Which of the crystals of space group P4mm has the Debye temperature I want?

Which of 13 crystals of space group P4mm has a Debye temperature of 212.2 K, within 20.0 K? I calculated the Debye temperature with PBE in VASP, one candidate at a time.

For each candidate, the mean nearest-neighbour distance is known from earlier calculations. Here are the values.

```
candidate   mean nearest-neighbour distance (Å)
K2Ca2BiAs                                 3.203
Mg2ZnCdO4                                 2.106
RbTaO3                                    2.110
HfTiPb2O6                                 2.053
FeNiPtMo                                  2.603
SrHfSb2Te2                                3.081
CsRbICl                                   3.453
Ti2SnPbO6                                 1.977
K2Ca2AsP                                  3.039
Hf3TiCN3                                  2.192
MoTeO6                                    1.862
NiPtRu2                                   2.629
TiVMnCo                                   2.509
```

To pick the next candidate, I leaned on a pattern seen in earlier results for crystals of space group P4mm: where the mean nearest-neighbour distance is larger, the Debye temperature is mostly lower. I began with HfTiPb2O6 and got 310.2 K. That is too high, so next comes a crystal with a larger mean nearest-neighbour distance: TiVMnCo, with 2.509 Å. It gives 485.4 K. Against the rule of thumb, the result for TiVMnCo drifted away from the target. The mean nearest-neighbour distance alone does not decide, and I went on. Since the value is too high, I chose CsRbICl, with a mean nearest-neighbour distance of 3.453 Å, which is larger. The result is 104.8 K. A linear estimate points to a mean nearest-neighbour distance of roughly 3.187 Å. Among the remaining crystals, K2Ca2BiAs is closest at 3.203 Å, and its result is 170.4 K. Fitting a straight line to the last two results suggests a mean nearest-neighbour distance of about 3.044 Å. The nearest remaining candidate, K2Ca2AsP with 3.039 Å, gives 229.8 K. This is the crystal I was looking for, and the search ends after five runs.